### Setting the volume per atom of SnO2 (P4_2/mnm) by adjusting the biaxial strain in the (110) plane

We look for the biaxial strain in the (110) plane that brings the volume per atom of SnO2 (P4_2/mnm) to 12.42 Å³, allowing a deviation of 0.03 Å³. Each run uses rigid-ion Morse in LAMMPS 22 Jul 2025. Keep in mind that the crystal can be computed at -1.2, 0, +1.2 and +2.4 % only.

At 0 %, the first calculation gives 11.97 Å³. The value so far is too low. Since stretching a crystal usually gives it more volume, the next setting to try is +1.2 %, which gives 12.19 Å³. From a straight line through the two latest points, the target should be near +2.5 %. At +2.4 %, the nearest possible setting, we get 12.42 Å³. This is within the tolerance of the target, so the search ends here.